The goal is a crystal with a formation energy of -0.350 eV/atom, within 0.020 eV/atom, from a pool of 12 crystals that contain tungsten. Calculations with PBE+D3(BJ), run in GPAW, check the candidates one by one. Earlier calculations supply one number per candidate, the volume per atom:

| candidate | structure | volume per atom (Å³) |
|---|---|---|
| NbReWMoS8 | Pmm2 | 17.18 |
| Cu2WSe2S2 | Fmm2 | 21.65 |
| WSnS4 | Cm | 20.03 |
| Ta4WS8 | P-3m1 | 17.18 |
| V2WMoS8 | Pmm2 | 16.85 |
| ReWMo2S8 | P3m1 | 17.18 |
| W4SeS7 | Pm | 17.71 |
| WS2 | R3m | 17.35 |
| VWS4 | Cm | 16.70 |
| TaWMo2S8 | P-6m2 | 17.66 |
| WTeS | C2/m | 20.96 |
| VWO4 | P-6m2 | 11.03 |

Among crystals that contain tungsten, a larger volume per atom has mostly gone with a higher formation energy in earlier results, and the search uses this to pick candidates. The first candidate is NbReWMoS8, with a formation energy of -0.918 eV/atom. That is too low, so the next candidate should have a larger volume per atom: Cu2WSe2S2, at 21.65 Å³. It gives -0.347 eV/atom. That matches the target of -0.350 eV/atom within the tolerance, so the search ends with this crystal.